### Finding the pressure that gives Fe7Ru (P-6m2) the wanted lattice parameter c

Using PET-OMat-S in UPET, I search for the pressure at which the lattice parameter c of Fe7Ru (P-6m2) equals 3.9034 Å, within 0.0050 Å. For this question, I am limited to 0, 4, 8 and 16 GPa.

I start with a run at 0 GPa and obtain 3.9761 Å. My result is too high at this point. Since pressure usually shortens the lattice parameters, the next setting should be 4 GPa. It gives 3.9254 Å. The last step went the right way but not far enough, so I go further, to 8 GPa. It gives 3.9050 Å. That meets the tolerance, and the search is complete.

The following table gives all of these runs in the order in which I made them.

```
pressure (GPa)   c (Å)
0               3.9761
4               3.9254
8               3.9050
```